### Required thickness of a film with (11-20) faces for a given ionisation energy of GaAlAs2 (R3m)

This memo records a search for the thickness of a film with (11-20) faces at which GaAlAs2 (R3m) reaches an ionisation energy of 5.153 eV, give or take 0.004 eV. All runs use PBEsol in GPAW. I can run the calculation at 4, 8, 12.1 and 16.1 Å and at no other setting.

Starting point: 4 Å, with a result of 5.454 eV.

The first run was at the end of the setting range, and its value was too high. With only one direction left, I moved to 8 Å, which gave 5.201 eV.

Closer, but still short of the target. Going further, to 16.1 Å, gives 5.141 eV.

Since the target falls between the values at 8 Å and 16.1 Å, I chose 12.1 Å, which lies between them, and got 5.152 eV.

This value is acceptable, and I stopped the search.